Locating the biaxial strain in its plane at which NbWSe2S2 (single layer) reached the desired film height

In this section, the biaxial strain in its plane was sought at which the film height of NbWSe2S2 (single layer) reached 3.198 Å to within 0.004 Å. The runs were made with PET-MAD-S 1.6 in UPET 0.3.1. No settings other than -1.6, -0.8, 0, +0.8 and +1.6 % could be used for the runs.

The first run, at +0.8 %, gave 3.210 Å. As the result lay above the target and the direction was not yet known, a second run was made at -0.8 %. This gave 3.250 Å.

By a linear estimate through the last two points, the target lay at about +1.28 %. At +1.6 %, the nearest setting that could be used, the result was 3.190 Å. No setting met the tolerance. The target of 3.198 Å fell between the results for the adjacent settings +0.8 % and +1.6 %, of which +1.6 % came closer with 3.190 Å. Linear interpolation placed the target at about +1.28 %.

The complete record of runs, in the order in which they were made, is given in the following table.

| strain (%) | height (Å) |
|---|---|
| 0.8 | 3.210 |
| -0.8 | 3.250 |
| 1.6 | 3.190 |